Of 15 films that contain copper, which reaches a work function of 4.30 eV, within 0.07 eV? Calculations with PBEsol in the unnamed code answer this, one candidate at a time. The mean nearest-neighbour distance of each candidate, known from earlier calculations, is listed below.

| candidate | crystal structure | film | mean nearest-neighbour distance (Å) |
|---|---|---|---|
| AlCu3Pt4(100) | I4/mmm | 7.9 Å | 2.56 |
| Zn5Ga5Cu3Ag2Ir5(100) | – | 10 Å, Ag at the surface | 2.58 |
| ThCu2(10-11) | P6/mmm | 10.1 Å | 2.61 |
| Al2Cu3Sn10(110) | – | 8 Å, Al at the surface | 2.62 |
| In2CuAu3(110) | P4mm | 7.5 Å | 2.76 |
| ScCu2N2Cl(11-20) | P-6m2 | 4.8 Å | 1.97 |
| La3Sc2InCu6(110) | – | 7 Å, Sc at the surface | 2.82 |
| CuAuSn2(10-10) | P-3m1 | 3.7 Å | 2.61 |
| Cu3AuSn4(010) | C2/m | 10.5 Å | 2.58 |
| Cs2NbCuSe4(100) | Fddd | 7.1 Å | 2.65 |
| Mg3Cu20Hg2P10(001) | – | 9 Å, Hg at the surface | 2.30 |
| AlCu(11-20) | WC type | 13.8 Å | 2.50 |
| NiCu(10-10) | R-3m | 4.3 Å | 2.37 |
| Al2CuRh(010) | C2/m | 5.7 Å | 2.48 |
| Co2Ni2Cu(10-11) | R-3m | 8.5 Å | 2.38 |

Among films that contain copper, those with a larger mean nearest-neighbour distance have mostly had a smaller work function in earlier results, and the search uses this.

Starting with ScCu2N2Cl(11-20) gives a work function of 4.72 eV.

The value lies above the target, so Mg3Cu20Hg2P10(001) is chosen for its larger mean nearest-neighbour distance, 2.30 Å. It yields 4.75 eV.

Contrary to the rule of thumb, the result for Mg3Cu20Hg2P10(001) moved away from the target, which shows that mean nearest-neighbour distance is not all that counts. Next, Al2CuRh(010) was chosen for its larger mean nearest-neighbour distance of 2.48 Å, since the previous value was too high. It yields 4.32 eV.

This meets the target within the tolerance, so the search ends here with this crystal.